For ScGe3BiTe6 (R3m), the pressure is sought at which the mean nearest-neighbour distance comes to 2.8279 Å, within 0.0030 Å. Each run is a calculation with LDA in SIESTA. The set of settings at which calculations were possible is limited to 0, 2, 4 and 6 GPa.

The search begins at 0 GPa, where the value obtained is 2.8646 Å. At this stage the result is too high. It is known that pressure usually brings the atoms closer together, and the search therefore moves to 2 GPa. This setting gives 2.8451 Å. A straight line through the preceding two runs meets the target at approximately 3.8 GPa. Since 4 GPa is the nearest setting available, the calculation is made there, giving 2.8273 Å. This value meets the target of 2.8279 Å within the tolerance, so no further runs are required.